Which of 11 crystals that contain boron has a maximum zone-centre phonon frequency without LO shift of 956.5 cm⁻¹, within 30.0 cm⁻¹? Candidates are calculated one after another with PET-OMat-S+D3(BJ) in UPET 0.3.1.

Known values of the volume per atom from earlier calculations are collected for all candidates here.

<table>
<tr><th>candidate</th><th>structure</th><th>volume per atom (Å³)</th></tr>
<tr><td>AlB7As8</td><td>Imm2</td><td>19.26</td></tr>
<tr><td>GaBP2</td><td>R3m</td><td>15.56</td></tr>
<tr><td>GaB5P3N3</td><td>Amm2</td><td>12.72</td></tr>
<tr><td>In4BSb3As2</td><td>Cm</td><td>28.40</td></tr>
<tr><td>AlB5PN5</td><td>Cm</td><td>12.07</td></tr>
<tr><td>AlB5Sb3N3</td><td>C2</td><td>18.26</td></tr>
<tr><td>FeB2</td><td>Pnma</td><td>7.05</td></tr>
<tr><td>Al2Ga2BP5</td><td>R3m</td><td>18.44</td></tr>
<tr><td>YScB2S6</td><td>R-3</td><td>20.08</td></tr>
<tr><td>B2PN</td><td>Cm</td><td>9.50</td></tr>
<tr><td>GaBAsN</td><td>P-6m2</td><td>17.39</td></tr>
</table>

Within crystals that contain boron, earlier results link a larger volume per atom to a lower maximum zone-centre phonon frequency without LO shift in most cases, which guides the choice of candidates.

For AlB5Sb3N3, the first candidate, the calculation gives 1245.2 cm⁻¹. Since the result exceeds the target, AlB7As8 follows, its volume per atom being larger at 19.26 Å³. The result is 971.3 cm⁻¹. This is the crystal the search was looking for, found after two runs.